This protocol describes a search for the biaxial strain in the (10-10) plane at which the volume per atom of LiPd (WC type) equals 13.881 Å³ within 0.040 Å³. All runs use PBE in CP2K 2026.2. For this question, only the settings -1.5, 0, +1.5 and +3 % are open to us in the runs.

The starting point is 0 %, with a result of 14.172 Å³. Known from physics: stretching a crystal usually gives it more volume. With the current value too high, the search moves to -1.5 % and obtains 13.899 Å³. That is close enough to the target, and no further run is needed.